At which biaxial strain in the (0001) plane does the volume per atom of MgZnO2 (R-3m) reach 9.95 Å³, within 0.02 Å³? This is answered by calculations with PBE+D3 in CP2K. The possible settings for a run are limited to 0, +0.8, +1.6 and +2.4 %, so the answer has to be found among these values.

The first run, at +2.4 %, gives 10.16 Å³. The value so far is too high. Since stretching a crystal usually gives it more volume, the next run moves to +0.8 %, which gives 9.94 Å³. The deviation from the target is now within the tolerance. The search therefore ends after two runs.